This section determines the biaxial strain in the (001) plane at which MnGaCu2Te4 (I-4) has a density of 5.712 g/cm³, to within 0.006 g/cm³, using PET-OMat-S calculations in UPET 0.3.1. I could run the calculations only at the following settings: -1.6, -0.8, 0, +0.8 and +1.6 %.

At 0 %, the first calculation yielded 5.673 g/cm³. The last result was too low, and because stretching a crystal usually lowers its density, the following run used -0.8 %. It returned 5.701 g/cm³. Going further in the same direction, to -1.6 %, gave 5.730 g/cm³. This search found no suitable setting. For the neighbouring settings -1.6 % and -0.8 %, the results lie on either side of 5.712 g/cm³, each outside the tolerance. I take -0.8 %, at 5.701 g/cm³, as the closest, and linear interpolation suggests about -1.10 %.